## Searching crystals that contain phosphorus for a target band gap

Which of these 13 crystals that contain phosphorus reaches a band gap of 5.32 eV, to within 0.20 eV? To find out, we run HSE06@PBE calculations in GPAW 26.7.0, one crystal after another. Before these calculations, the crystal structures had been relaxed with PBE. For every candidate the mean atomic mass is known in advance, as shown here.

```json
[
  {"candidate": "Al2GaAs2P", "structure": "I-4m2", "mean atomic mass (u)": 50.8},
  {"candidate": "AlGa2P2N", "structure": "Imm2", "mean atomic mass (u)": 40.4},
  {"candidate": "Ga4SbAs4P", "structure": "Cm", "mean atomic mass (u)": 73.1},
  {"candidate": "AlGa3Sb2P2", "structure": "Fmm2", "mean atomic mass (u)": 67.7},
  {"candidate": "GaIn3AsP3", "structure": "Ima2", "mean atomic mass (u)": 72.8},
  {"candidate": "GaP3O9", "structure": "Cc", "mean atomic mass (u)": 23.6},
  {"candidate": "B3SbP2", "structure": "P3m1", "mean atomic mass (u)": 36.0},
  {"candidate": "Al3As2PO12", "structure": "C2", "mean atomic mass (u)": 25.2},
  {"candidate": "Ga3In3AsP5", "structure": "Cm", "mean atomic mass (u)": 65.3},
  {"candidate": "Al4SbAs2P", "structure": "Pm", "mean atomic mass (u)": 51.3},
  {"candidate": "Al2BP3", "structure": "Pm", "mean atomic mass (u)": 26.3},
  {"candidate": "Al4Sb2AsP", "structure": "Fmm2", "mean atomic mass (u)": 57.2},
  {"candidate": "Zn3P2O8", "structure": "C2/c", "mean atomic mass (u)": 29.7}
]
```

In earlier results for crystals that contain phosphorus, the band gap was mostly smaller where the mean atomic mass was higher. We use that to pick the next candidate. For Al2GaAs2P, the first candidate, we get 2.03 eV. Since we fell short, the next choice is GaP3O9, with a lower mean atomic mass of 23.6 u. Its result is 6.77 eV. From the last two results, a linear estimate gives a mean atomic mass of about 31.9 u. Zn3P2O8, at 29.7 u, is the closest remaining candidate, and the calculation gives 5.30 eV. Since the value is within the tolerance, this is the crystal the search was meant to find.